Which of the 11 crystals that contain molybdenum reaches a minimum direct gap of 3.286 eV, within 0.100 eV? To answer this, PBE0@PBE calculations in GPAW are run for one candidate at a time. All calculations start from structures previously relaxed with PBEsol. The following table gives the mean atomic mass of each candidate, which is already known.

| candidate | structure | mean atomic mass (u) |
|---|---|---|
| WMoO6 | Cmm2 | 47 |
| BeMoO4 | F-43m | 28 |
| Li2ZrMoO6 | R3 | 30 |
| Na2MoSnO6 | R-3 | 36 |
| WMoO6 | P6/mmm | 47 |
| Sr2ZnMoO6 | Fm-3m | 43 |
| W2MoO9 | Cmmm | 51 |
| MgMoN2 | P6_3/mmc | 37 |
| CaMoS4 | I4_1/a | 44 |
| ZrMoO5 | Pm | 38 |
| Na2HfMoO6 | R3 | 42 |

Earlier results for crystals that contain molybdenum show that those with a higher mean atomic mass mostly have a smaller minimum direct gap, and this guides the choice.

The search opens with Sr2ZnMoO6, which gives 4.880 eV. Too high. Next comes W2MoO9, whose mean atomic mass is higher, at 51 u, and its result is 3.209 eV. Here the search stops, since this crystal meets the target within the tolerance.